WC calculations in Elk are used to identify, among 10 crystals of two elements, a crystal whose minimum direct gap equals 6.85 eV within 0.30 eV. One candidate is calculated at a time. The crystal structures had been relaxed beforehand with r2SCAN.

The table below lists the previously known mean atomic mass of each candidate.

```
candidate	mean atomic mass (u)
ZnSe (wurtzite)	72.2
BSb (zinc blende)	66.3
GeTe (P6_3/mmc)	100.1
BN (wurtzite)	12.4
HfO2 (P4_2/nmc)	70.2
SnC (zinc blende)	65.4
InP (P4_2/mnm)	72.9
CaF2 (P-62m)	26.0
MgS (zinc blende)	28.2
Li2O (antifluorite)	10.0
```

The choice of candidates is guided by earlier results for crystals of two elements, in which those with a higher mean atomic mass mostly show a smaller minimum direct gap. Calculation of the first candidate, BN, gives 8.23 eV. The value exceeds the target, so a candidate with a higher mean atomic mass is chosen. For MgS (28.2 u), 3.28 eV is obtained. The result lies below the target, and the next candidate is therefore CaF2, whose mean atomic mass is lower at 26.0 u. A value of 6.98 eV is obtained. This result is within the tolerance, so this crystal was identified as the one sought.